**Adjusting the thickness of a film with (11-20) faces to obtain a chosen work function for HfNbCN (R3m)**

The aim is to find the thickness of a film with (11-20) faces at which the work function of HfNbCN (R3m) reaches 3.350 eV, within 0.020 eV. Calculations with PBE in the unnamed plane-wave code are used to answer this. Runs can be performed at 4.8, 6.4, 8 and 9.6 Å, and at no settings in between.

Starting from 6.4 Å, the first result is 3.595 eV. This is too high, and a single run does not show which direction to go, so a second run is made at 8 Å. It gives 3.432 eV.

Since the change was in the right direction but too small, the next calculation goes further, to 9.6 Å, and gives 3.342 eV. That value is close enough to the target of 3.350 eV, and no further runs are needed.

All runs are collected in the following table in the order in which they were carried out.

```
thickness (Å),work function (eV)
6.4,3.595
8,3.432
9.6,3.342
```